## Searching crystals of space group Imm2 that contain selenium for a chosen band gap

Calculations with HSE06 in the unnamed code search 11 crystals of space group Imm2 that contain selenium for a band gap of 0.945 eV, within 0.070 eV, one candidate at a time. Before these calculations, the crystal structures had been relaxed with r2SCAN.

The following table gives the known mean atomic mass of all candidates.

| candidate | mean atomic mass (u) |
|---|---|
| Mg5Hg2Te6Se | 97.66 |
| Sc2GeTe3Se | 89.19 |
| Zn5TeSe3S | 72.35 |
| Zn3TeSeS | 72.46 |
| GeBi2Te2Se2 | 129.10 |
| Cd5Hg2Te6Se | 129.13 |
| Sc2GeTe2Se2 | 82.24 |
| Cd3TeSeS | 95.98 |
| GeSb2Te2Se2 | 104.18 |
| Zn5Hg2Te6Se | 112.33 |
| Zn2CdSe3 | 80.01 |

Among crystals of space group Imm2 that contain selenium, a higher mean atomic mass mostly goes with a smaller band gap, as earlier results show. The search uses this to pick candidates.

1. A calculation for Zn5TeSe3S, the first candidate, yields 2.107 eV.
2. Too high, so we pick a crystal with a higher mean atomic mass. The choice is GeSb2Te2Se2, at 104.18 u, which gives 0.000 eV.
3. The linear estimate from the two latest results points to a mean atomic mass near 89.90 u. The closest remaining candidate is Sc2GeTe3Se, at 89.19 u, which yields 0.762 eV.
4. A linear estimate calls for a mean atomic mass of about 85.59 u. The nearest candidate still untried is Sc2GeTe2Se2, at 82.24 u, and its result is 0.978 eV.

The search ends with Sc2GeTe2Se2, whose value of 0.978 eV meets the target after four runs.